**Finding the pressure at which TiAu (CsCl type) reaches a target density**

At which pressure does the density of TiAu (CsCl type) reach 12.540 g/cm³, within 0.030 g/cm³? This question is answered by calculations with PBEsol in VASP. The setup permits calculations at 0, 2.5, 5 and 7.5 GPa, and no other values can be chosen.

A first calculation is made at 0 GPa. The result is 12.157 g/cm³. The value obtained so far is too low. Since pressure raises the density, the next run uses 2.5 GPa, which gives 12.359 g/cm³. A straight line through the last two runs reaches the target at about 4.7 GPa. The nearest available setting is 5 GPa, which gives 12.554 g/cm³. This agrees with the target of 12.540 g/cm³ within the tolerance, which concludes the search after three runs.